## Selecting from crystals of space group Cmc2_1 on the basis of minimum direct gap

Using GPAW at the HSE06@PBE level, we calculate the minimum direct gap of 11 crystals of space group Cmc2_1 one at a time until a value of 7.0 eV, within 0.2 eV, is found. Prior to these calculations, all structures were relaxed using PBE.

The mean atomic mass, already known for every candidate, is listed below.

| candidate | mean atomic mass (u) |
|---|---|
| Li4SnS3O | 28.7 |
| TaTlO4 | 74.9 |
| NaGe2N3 | 35.0 |
| SrMgF4 | 31.3 |
| Al2InP3 | 43.6 |
| Al2InAs3 | 65.6 |
| Bi2SiO5 | 65.8 |
| K2PbO3 | 55.6 |
| Ba2YInTe5 | 124.0 |
| Si2N2O | 20.0 |
| LiSi2N3 | 17.5 |

The choice of candidates is guided by the observation, from earlier results for crystals of space group Cmc2_1, that a higher mean atomic mass tends to coincide with a smaller minimum direct gap. The initial calculation, for NaGe2N3, returns a minimum direct gap of 3.7 eV. The result is below the target, so Si2N2O, with a lower mean atomic mass of 20.0 u, is calculated next and gives 6.4 eV. As this falls short of the target, a crystal with a lower mean atomic mass is chosen next: LiSi2N3, with 17.5 u, which gives 7.0 eV. The target is reproduced within the tolerance, and this crystal is accordingly selected.